Calculations with the unnamed code, using PBEsol, are employed to determine the pressure at which the volume per atom of InSbS4 (Cmmm) equals 21.140 Å³ to within 0.100 Å³. Calculations are, however, available only at 0, 2, 4, 6 and 8 GPa, so the answer must be drawn from these settings alone.

The first run, at 0 GPa, gives 23.399 Å³.

It is known that pressure lowers the volume per atom. As the result obtained so far is too high, the search moves accordingly to 4 GPa, where the value is 22.118 Å³.

Continuing in the same direction to 6 GPa, one obtains 21.623 Å³.

Taking the last two results to lie on a straight line gives an estimate of about 8.0 GPa, and the run is made at the nearest available setting, 8 GPa. It gives 21.189 Å³.

The target of 21.140 Å³ is thereby met to within the tolerance, and the search stops here.